### A target band gap among crystals that contain sodium

Among 13 crystals that contain sodium, the task is to identify a crystal whose band gap equals 0.49 eV within 0.10 eV. Each candidate in turn is calculated with PBEsol in VASP 6.6.1.

Earlier calculations give the formation energy for each candidate, as shown in the following table.

| candidate | formation energy (eV/atom) |
|---|---|
| Na5LiTe6 (P-62m) | −0.67 |
| Na6PN (P-6m2) | 0.02 |
| KNa3Al2In2 (P-4m2) | 0.05 |
| Na2AlGaO4 (C2/m) | −2.27 |
| NaTaNbAgO6 (R3) | −2.31 |
| NaLaMoO5 (P4/nmm) | −2.53 |
| Na3VTe4 (P-43m) | −0.45 |
| NaBrF (I4/mmm) | −1.77 |
| Na2LaNdO4 (I-4m2) | −2.73 |
| NaSbS2 (R-3m) | −0.68 |
| Na6GeTe (Pmmm) | −0.24 |
| Na2CuP (Cmcm) | −0.35 |
| NaGa2AgTe4 (I-4) | −0.35 |

The choice was guided by a trend seen in earlier results for crystals that contain sodium, namely that a higher formation energy mostly comes with a smaller band gap.

1. As a starting point, NaBrF is calculated, giving a band gap of 0.83 eV.
2. Since the result lies above the target, the next candidate should have a higher formation energy. This is NaSbS2, with −0.68 eV/atom, and its calculation gives 0.89 eV.
3. With NaSbS2, the result moved in the direction opposite to the one suggested by the formation energy. The rule of thumb is thus only approximate, and the search proceeds. With the result too high, Na2CuP is chosen next for its higher formation energy of −0.35 eV/atom. It gives 0.58 eV.

The result agrees with the target of 0.49 eV within the tolerance, and the search among the crystals ends here.